At which pressure does the lattice parameter c of LaLuMgO4 (I4mm) reach 11.8460 Å, within 0.0100 Å? Calculations with r2SCAN in VASP 6.6.1 answer this question. For this search, the permitted settings are 0, 3, 6, 9 and 12 GPa and no others.

A first run at 0 GPa results in 12.0724 Å. So far the value is too high. Since pressure usually shortens the lattice parameters, the next setting lies on the side that corrects this, and 3 GPa gives 12.0110 Å. From a linear estimate through the last two runs, the target lies at about 11.1 GPa. The closest setting, 12 GPa, gives 11.8510 Å. With this, the search is complete after three runs.